### TiAl3 (I4/mmm): determination of the pressure required for a specified maximum zone-centre phonon frequency without LO shift

This memo sets out a search for the pressure giving TiAl3 (I4/mmm) a maximum zone-centre phonon frequency without LO shift of 351 cm⁻¹ within 1 cm⁻¹, using PET-OMAD-S calculations in UPET 0.3.1. The settings that can be calculated are 0, 1.5, 3 and 6 GPa. Values in between cannot be run.

At 1.5 GPa the result is 343 cm⁻¹. Too low, and the direction is not yet known, so a second point was taken at 6 GPa, giving 363 cm⁻¹. A straight line through the last two runs suggests 3.3 GPa. The nearest setting that can be used is 3 GPa, giving 351 cm⁻¹. That lies within tolerance, and no further runs are needed.